### Target minimum direct gap for Ga7Sb3P4 (Cm): search over biaxial strain in the (001) plane

At which biaxial strain in the (001) plane does the minimum direct gap of Ga7Sb3P4 (Cm) come to 0.98 eV, within 0.01 eV? Calculations with TASK in GPAW 26.7.0 are used to answer this. The geometries used here had been relaxed with PBE. Calculations are available only at the following settings: -1.5, -0.75, 0, +0.75 and +1.5 %.

Starting at +0.75 %, the calculation returns 1.02 eV. Being too high, and with the direction not yet known from one run, the result calls for a second run at -0.75 %. This gives 1.09 eV.

Linear estimation from the last two runs places the target near +1.61 %. The closest available setting, +1.5 %, gives 0.98 eV. The result agrees with the target of 0.98 eV within the tolerance, so no further runs were made.

The following table summarizes every run described in the text, in the sequence in which it was performed.

```
strain (%)  minimum direct gap (eV)
0.75                           1.02
-0.75                          1.09
1.5                            0.98
```